In this example we ask which of 8 crystals that contain tungsten has a density of states at the Fermi level of 0.639 states/eV per atom, within 0.030 states/eV per atom. The density of states at the Fermi level is calculated for one candidate at a time, using LAK in VASP. It should be mentioned that the crystal structures were taken from an earlier relaxation with PBE.

To guide the search we use the mean atomic mass, which is known for each candidate and shown in the following table.

| candidate | structure | mean atomic mass (u) |
|---|---|---|
| VWN2 | P3m1 | 66 |
| WMoN2 | P3m1 | 77 |
| MnW | Cmmm | 119 |
| MnWSb2 | P-3m1 | 121 |
| VWSb2 | P-3m1 | 120 |
| AlRu3W3Si2 | P-62m | 104 |
| TiWN2 | P3m1 | 65 |
| WMoSb2 | P-3m1 | 131 |

For crystals that contain tungsten, earlier results suggest a simple rule: where the mean atomic mass is higher, the density of states at the Fermi level is mostly higher as well. We let this rule guide the search.

The first candidate is VWN2, with a calculated density of states at the Fermi level of 0.328 states/eV per atom. The result falls short of the target. Following the rule of thumb, we move to a higher mean atomic mass and calculate AlRu3W3Si2, whose mean atomic mass is 104 u. The result is 0.648 states/eV per atom. Since the value lies within the tolerance, this is the crystal we set out to find. In total the search required two runs.